The aim here is to find the biaxial strain in the (0001) plane at which the in-plane stress of LaYAl2O6 (R32) reaches -2.23 GPa, within 0.40 GPa. The calculations use PBE in VASP. Only the settings -1, -0.5, +0.5 and +1 % were available for the calculations.

The search begins at +0.5 %, with a result of 2.17 GPa. The value so far is too high. Since more stretching needs more tensile stress, the next setting should lie on the side that corrects this, so we try -1 %, which gives -4.58 GPa.

Drawing a straight line through the last two results, we expect the target at about -0.48 %. The nearest setting we can use is -0.5 %. It gives -2.25 GPa. With this result inside the tolerance, we can stop the search.